**Locating a target mean nearest-neighbour distance among crystals of space group F-43m**

Calculations with MACE-MPA-0+D3(BJ) in MACE are made for one candidate at a time, to find which of 10 crystals of space group F-43m has a mean nearest-neighbour distance of 2.04 Å within 0.02 Å. The mean atomic mass of each candidate is already known and is listed below.

| candidate | mean atomic mass (u) |
|---|---|
| SrCaOsH6 | 36 |
| BaSrHfTiO6 | 55 |
| BaLiTiNbO6 | 38 |
| ZnGa4CdO8 | 42 |
| CsClO4 | 39 |
| MgSc4ZnO8 | 28 |
| MgHfTiPbO6 | 55 |
| HfMnIrGe | 125 |
| LaTiAlSnO6 | 43 |
| AlInP2 | 51 |

Earlier results for crystals of space group F-43m indicate that a higher mean atomic mass mostly comes with a larger mean nearest-neighbour distance, and the candidates are chosen with this in mind. A mean nearest-neighbour distance of 2.15 Å is obtained for the first candidate, BaLiTiNbO6. This is too high, so a crystal with a lower mean atomic mass is taken next: MgSc4ZnO8, with 28 u. It gives 2.05 Å. A value of 2.05 Å is obtained for MgSc4ZnO8, which meets the target. In total, two runs were made.